We want to find the strain along [100] under uniaxial stress at which AlCuCl4 (P2/m) has a uniaxial stress of -0.28 GPa, within 0.06 GPa. The runs are done with PBE+D3(BJ), using GPAW. The calculations are limited to a fixed set of settings, namely -2.4, -1.2, +1.2 and +2.4 %, and no values in between are available.

A first run at +1.2 % yields 0.31 GPa. The value so far is too high. Since more stretching needs more tensile stress, the next setting should lie on the side this indicates, and so we take -1.2 %, which gives -0.30 GPa. This is within the tolerance, and the search is complete after two runs.